### Search for the biaxial strain in the (0001) plane that gives PdSb (NiAs type) the wanted c-axis phonon-limited resistivity at 300 K

At which biaxial strain in the (0001) plane does the c-axis phonon-limited resistivity at 300 K of PdSb (NiAs type) reach 20.58 μΩ cm, within 0.20 μΩ cm? This was determined with PBEsol calculations in the unnamed plane-wave code. Only the settings 0, +1, +2 and +3 % were accessible in the calculations.

At +1 %, the initial value is 17.26 μΩ cm.

This is below the target, and since a single run does not show which direction to take, a second run follows at +3 %, giving 20.47 μΩ cm.

This lies within the tolerance, so the search ends here.